### Search among crystals that contain oxygen for a given elastic constant C13

Target: an elastic constant C13 of 78.0 GPa ± 3.0 GPa. Candidates: 10 crystals that contain oxygen. Method: MACE-MPA-0, MACE 0.3.16, one candidate per run. The table below lists the volume per atom of each candidate, taken from earlier calculations.

```
candidate     structure  volume per atom (Å³)
Na2TaBiO6        P4/mmm                 13.65
Zr3Hf2Pb5O15        R3m                 15.06
YPbPO            P4/mmm                 20.42
ScFeBi2O6           R-3                 13.66
BaBiAsO6           P312                 16.22
YNbSiGeO8         I-4m2                 11.95
LaSc2AlO6         P-3m1                 13.27
CuGeO2             P3m1                 13.06
LuScO3             P3m1                 12.00
NaLaNb2O6        P4/mmm                 13.26
```

For crystals that contain oxygen, previous results show that the elastic constant C13 is mostly lower where the volume per atom is larger. The next candidate is chosen with this in mind.

The search starts with ScFeBi2O6, which gives 35.9 GPa.

This is too low, so a crystal with a smaller volume per atom is taken next: YNbSiGeO8, with 11.95 Å³. It gives 137.2 GPa.

Linear estimate from the last two results: a volume per atom of about 12.95 Å³. The closest candidate left is CuGeO2, at 13.06 Å³, which gives 79.6 GPa.

This crystal meets the target of 78.0 GPa, which concludes the search after three runs.